A value of the strain along [1-100] under uniaxial stress is looked for at which the transverse strain of HfWSiC (R3m) lies within 0.070 % of 0.693 %. The calculations are done in the unnamed code with PBEsol. Calculations can be run only at the following settings: -2, -1, +1 and +2 %.

At -1 %, the first run gives 0.350 %. A value that is too low has been obtained. As a crystal that is stretched in one direction usually shrinks across it, the next run is made at -2 %. This run yields 0.711 %. The required accuracy has been reached, and the search is finished with two runs. When the results of the runs are interpolated, a setting of about -1.95 % is found for exactly 0.693 %.